We require the pressure that brings the lattice parameter c of B4AsP2N (Amm2) to 8.630 Å (tolerance 0.009 Å). Runs were made with VASP 6.6.1 at the r2SCAN level. The settings that can be calculated are 0, 4, 8 and 12 GPa. Values in between cannot be run.

The first run, at 0 GPa, gives 8.803 Å.
It is known that pressure usually shortens the lattice parameters. As the present value is too high, the next run uses 8 GPa, which returns 8.684 Å.
A straight line through the last two runs suggests 11.6 GPa. The nearest setting that can be used is 12 GPa, giving 8.631 Å.
That lies within tolerance, and no further runs are needed.

A complete record of the runs, in order of execution, is given in the table below.

| pressure (GPa) | c (Å) |
|---|---|
| 0 | 8.803 |
| 8 | 8.684 |
| 12 | 8.631 |